This study searches 10 crystals of two elements for an elastic constant C44 of 14.9 GPa within 2.0 GPa. Each candidate is evaluated in turn with PET-OMAD-S+D3(BJ) as implemented in UPET.

Earlier calculations provide the mean nearest-neighbour distance for every candidate, as summarised in the following table.

| candidate | structure | mean nearest-neighbour distance (Å) |
|---|---|---|
| Sn3N4 | I-43d | 2.050 |
| SrSe | rock salt | 3.056 |
| SnC7 | P-43m | 1.697 |
| AlP | wurtzite | 2.347 |
| InSb | wurtzite | 2.786 |
| Sb2S3 | R-3m | 2.679 |
| AlP | zinc blende | 2.349 |
| Na2O | Pn-3m | 2.139 |
| GaAs | zinc blende | 2.427 |
| ZrO2 | P4_2/nmc | 2.069 |

Earlier results for crystals of two elements indicate that those with a larger mean nearest-neighbour distance mostly have a lower elastic constant C44, and this trend guides the choice of candidates.

We begin with Sb2S3, for which the elastic constant C44 is 33.2 GPa.

With the value too high, a larger mean nearest-neighbour distance is sought, and InSb (2.786 Å) is selected. It returns 15.7 GPa.

As this matches the target within the tolerance, the crystal sought has been found and the search terminates.